For Hf3Mo3Sn2 (R32), we search for the biaxial strain in the (11-20) plane that brings the volume per atom to 18.55 Å³. A result within 0.04 Å³ counts as a match. The method is SevenNet-l3i5, and the program is SevenNet. The runs are limited to -2.4, -1.2, 0, +1.2 and +2.4 %.

We start at 0 %. The result is 18.91 Å³. The result was too high, so the setting had to change. From physics, stretching a crystal usually gives it more volume. This points to -1.2 %, which gave 18.72 Å³.

The last two runs give a linear estimate of about -2.3 %. The nearest available setting is -2.4 %. It gives 18.52 Å³. That is close enough to the target of 18.55 Å³. The search stops here.